## Matching a wanted volume per atom within a set of crystals with the zinc-blende structure

Calculations with PBE in the unnamed code were made one candidate at a time to find which of 13 crystals with the zinc-blende structure had a volume per atom of 13.7 Å³, with a tolerance of 0.7 Å³. The mean atomic mass of each candidate was already known and is listed in the following table.

```
candidate,mean atomic mass (u)
NbP,61.94
AgSb,114.81
ZnSe,72.18
PdTe,117.01
NaH,12.00
NbAs,83.91
TeO,71.80
CoO,37.47
KNb,66.00
BeTe,68.31
TiC,29.94
MnSi,41.51
CsI,129.91
```

In choosing among the candidates, use was made of earlier results for crystals with the zinc-blende structure: those with a higher mean atomic mass had mostly shown a larger volume per atom.

For NbAs, the first candidate, the volume per atom was 24.6 Å³. As the value was above the target, NbP was calculated next, having a lower mean atomic mass, 61.94 u. It gave 21.8 Å³. Too high a value led to MnSi, whose mean atomic mass of 41.51 u was lower. The calculation gave 19.9 Å³. Since the result was too high, the search moved to TiC, a crystal with a lower mean atomic mass of 29.94 u. Its value was 13.2 Å³. It was thus the crystal that had been looked for, with a result matching the target of 13.7 Å³.